# Looking through crystals that contain rhodium for a wanted density of states near the Fermi level

Search over 10 crystals that contain rhodium for a density of states near the Fermi level of 0.536 states/eV per atom, to within 0.030 states/eV per atom. Calculations: r2SCAN in VASP 6.6.1, one crystal at a time. All crystal structures had first been relaxed with PBEsol. The mean atomic mass of each candidate is already known:

```
candidate    structure  mean atomic mass (u)
Al3CoRh4          P3m1                  68.9
MnNiRhSn         F-43m                  83.8
Co2PtRh           R-3m                 104.0
RhRu                C2                 102.0
TaRhIr2         P4/mmm                 167.1
NiCuRhRu         F-43m                  81.6
SrRh2      cubic Laves                  97.8
AlFePdRh          Pmmm                  73.0
Li4RhH4           I4/m                  15.0
Al2CuRh         P4/mmm                  55.1
```

For crystals that contain rhodium, a higher mean atomic mass has mostly gone with a higher density of states near the Fermi level in earlier results. This guides the choice here.

Began with RhRu and got 0.899 states/eV per atom. The value is too high, so the next pick has a lower mean atomic mass. Al2CuRh, with 55.1 u, gives 0.274 states/eV per atom. A straight line through the last two results puts the target at a mean atomic mass of about 74.8 u. Nearest of those left is AlFePdRh, at 73.0 u, and it gives 0.594 states/eV per atom. Linear estimate from the last two results: target near a mean atomic mass of 69.8 u. Closest remaining candidate is Al3CoRh4 (68.9 u). Result: 0.545 states/eV per atom. Match found: this is the crystal that was looked for. Search closed.